# A search among films that contain magnesium for a crystal with a given ionisation energy

We look for a crystal among 12 films that contain magnesium whose ionisation energy is 4.29 eV, to within 0.10 eV. Each candidate is calculated separately with r2SCAN, using the unnamed plane-wave code. Earlier calculations already give the band gap for every candidate. These values are collected in the following table.

```
candidate,crystal structure,film,band gap (eV)
Mg2ZnCd2S5(100),Imm2,4.0 Å,3.01
MgZn2Cd2Te5(11-20),R3m,4.5 Å,2.72
MgSe(11-20),wurtzite,8.4 Å,3.54
Mg2Si(311),antifluorite,11.4 Å,0.19
Mg2CdHgTe4(11-20),P3m1,11.4 Å,1.76
Mg3Zn2O5(010),Immm,6.4 Å,3.02
MgGeO3(10-11),R-3,12.3 Å,3.19
Mg2C(111),antifluorite,12.5 Å,1.00
MgAlInO4(11-20),R3m,5.0 Å,2.22
Mg2SnS3(10-10),P-3m1,13.1 Å,1.38
Ba2MgAs2(100),Cmc2_1,9.1 Å,0.83
Mg2ZnO3(11-20),P-3m1,9.0 Å,1.99
```

Previous results for films that contain magnesium suggest a rule we can use here: a larger band gap mostly comes with a higher ionisation energy. We pick candidates accordingly.

Run 1: Mg2ZnCd2S5(100), which gives 6.35 eV.

The value exceeds the target. A candidate with a smaller band gap is Mg2SnS3(10-10) (1.38 eV), and its result is 4.32 eV.

That meets the target of 4.29 eV, so the search stops with this crystal.